### Finding the strain along [001] under uniaxial stress at which InBN2 (P-4m2) reaches a target minimum direct gap

We look for the strain along [001] under uniaxial stress at which InBN2 (P-4m2) has a minimum direct gap of 0.74 eV. A difference of 0.02 eV is allowed. The runs use MS2 in VASP. The choice is limited to -1.5, 0, +1.5 and +3 %. A run at a setting in between is not possible.

The first run, at 0 %, gives 0.86 eV.

The result is too high, and one run cannot tell us which way to move. At +1.5 % we get 0.75 eV.

That is within the tolerance, so the search stops here.